# The volume per atom of YScIn2N4 (R-3m) as a function of strain along [11-20] under uniaxial stress: locating a target value

Using PBEsol in VASP, we search for the strain along [11-20] under uniaxial stress at which the volume per atom of YScIn2N4 (R-3m) equals 12.452 Å³, give or take 0.010 Å³. Calculations are available only at -4.5, -3, -1.5 and 0 %, so the answer has to be one of these settings.

The search opens with a run at 0 %, which gives 12.629 Å³.

Because stretching a crystal usually gives it more volume and the current value is too high, the search moves to -3 %. The result there is 12.449 Å³.

Since this is within the tolerance of the target value, the search is complete after two runs.